**Reaching a target mean nearest-neighbour distance in Ga2InB2P5 (I-4m2) by varying the biaxial strain in the (001) plane**

We want the biaxial strain in the (001) plane at which Ga2InB2P5 (I-4m2) has a mean nearest-neighbour distance of 2.174 Å. A deviation of up to 0.001 Å is acceptable. The calculations use PBEsol in Quantum ESPRESSO. Runs are available only at -1, -0.5, 0, +0.5 and +1 %.

We begin at 0 %. The result is 2.179 Å. So far the value is too high. We know that stretching a crystal usually moves its atoms apart. The search therefore moves to -1 %. The result is 2.169 Å. A linear estimate from the last two runs points to about -0.50 %. The closest setting we can use is -0.5 %. The result there is 2.174 Å. This falls within the tolerance. No further runs are needed.